**Setting the minimum direct gap of NaCdSb (Pnma) by variation of biaxial strain in the (100) plane**

At which biaxial strain in the (100) plane does the minimum direct gap of NaCdSb (Pnma) reach 0.404 eV, within 0.020 eV? This is determined by calculations with HSE06 in VASP. Prior to these calculations, all structures had been relaxed with r2SCAN. The available settings are limited to -2.4, -1.2, 0, +1.2 and +2.4 %.

A first run at -1.2 % gives 0.793 eV.

Result too high. A second setting, -2.4 %, is tested to fix the direction. It gives 0.830 eV.

Since the last step was in the wrong direction, the next run is at 0 %: 0.661 eV.

By a straight line through the two latest results, the target lies at about +3.6 %. The run at +2.4 %, nearest to it, gives 0.412 eV.

The value is within the tolerance, and the search was stopped here, after four runs.